At which shear strain between [0001] and [1-100] does the band gap of LiScF4 (R-3m) come to 5.60 eV, within 0.01 eV? I answered this with calculations using vdW-DF2 in SIESTA 5.4.2. Only 0, +1.5, +3 and +4.5 % can be used as settings.

The first run, at +3 %, gives 5.51 eV. This is below the target, and a single run does not show which way to go, so I made a second run at +1.5 %. It gives 5.56 eV. A linear estimate from the last two points gives about +0.3 %, so I chose the nearest available setting, 0 %. This yields 5.60 eV. That is close enough to the target of 5.60 eV, and no further runs were needed.